Which biaxial strain in the (11-20) plane gives Nb5N6 (P6_3/mcm) a volume per atom of 10.803 Å³, within 0.030 Å³? This is determined with r2SCAN in VASP. The available settings are limited to -2, -1, 0, +1 and +2 %.

A first run at 0 % yields 11.115 Å³.

The current value is too high. It is known that stretching a crystal usually gives it more volume. The next setting is therefore -1 %, giving 10.967 Å³.

The last two runs, joined by a straight line, put the target at about -2.1 %. The run at -2 %, nearest available, gives 10.823 Å³.

That is close enough to the target, so the search stops here.

The table below gives every run in order of execution.

```
strain (%)  volume per atom (Å³)
0                         11.115
-1                        10.967
-2                        10.823
```